For HfO2 (P4_2/nmc), we look for the biaxial strain in the (100) plane at which the density comes to 10.227 g/cm³ within 0.030 g/cm³. All runs use r2SCAN and are done in the unnamed code. Runs can be done at -2.4, -1.2, 0, +1.2 and +2.4 %, but not at any setting in between or beyond.

Our starting point is 0 %, which gives 10.503 g/cm³. Physics helps here: stretching a crystal usually lowers its density. As the current value is too high, we move to +2.4 %. The result is 10.208 g/cm³. That falls close enough to 10.227 g/cm³, and the search is done.